### Screening the minimum direct gap of crystals of space group Imm2

Which of 11 crystals of space group Imm2 reaches a minimum direct gap of 1.12 eV, to within 0.08 eV? Candidates are calculated in turn with r2SCAN in VASP. Geometries come from a separate, earlier relaxation with PBEsol.

For all candidates, the mean atomic mass is available beforehand:

```json
[
  {"candidate": "GaIn2P3", "mean atomic mass (u)": 65.4},
  {"candidate": "Si3Ge7", "mean atomic mass (u)": 59.3},
  {"candidate": "SiGe4Sn", "mean atomic mass (u)": 72.9},
  {"candidate": "AlIn4AsP4", "mean atomic mass (u)": 68.5},
  {"candidate": "Cd2HgSe2S", "mean atomic mass (u)": 102.6},
  {"candidate": "Zn3CdHgSe5", "mean atomic mass (u)": 90.4},
  {"candidate": "BaZrAl2O6", "mean atomic mass (u)": 37.9},
  {"candidate": "HfSiGeSnO8", "mean atomic mass (u)": 43.8},
  {"candidate": "MgZn3O4", "mean atomic mass (u)": 35.6},
  {"candidate": "YScAlN3", "mean atomic mass (u)": 33.8},
  {"candidate": "Cd3Pb5O8", "mean atomic mass (u)": 93.8}
]
```

Within crystals of space group Imm2, those with a higher mean atomic mass have mostly shown a smaller minimum direct gap in earlier results, and the selection follows this rule.

Calculation starts with HfSiGeSnO8, whose minimum direct gap comes out at 2.70 eV.

This is too high, so a crystal with a higher mean atomic mass is next: Zn3CdHgSe5, with 90.4 u. It gives 1.00 eV.

A value that is too low calls for a lower mean atomic mass, so SiGe4Sn, whose mean atomic mass is 72.9 u, is calculated next, giving 0.22 eV.

Contrary to the rule of thumb, SiGe4Sn takes the value further from the target, which shows that the mean atomic mass alone does not decide it. The search goes on. Since the result falls short of the target, the next choice is Si3Ge7, whose mean atomic mass of 59.3 u is lower. It yields 1.09 eV.

The search therefore ends here, with this crystal as the one sought.